### Thickness of a film with (11-20) faces as a control of the electron affinity in AlH3 (R-3c)

Using PBEsol in Quantum ESPRESSO, we search for the thickness of a film with (11-20) faces at which AlH3 (R-3c) has an electron affinity of 4.362 eV, to within 0.060 eV. Calculations are available only at 4.4, 6.6, 8.8 and 11 Å.

The first run, at 11 Å, gives 4.547 eV.

The first run sat at the edge of the available settings and exceeded the target. The search therefore moved inward to 6.6 Å, where the result was 4.021 eV.

The runs at 6.6 Å and 11 Å enclose the target. We therefore choose 8.8 Å, between them, which gives 4.361 eV.

With this, the search for 4.362 eV is complete after three runs.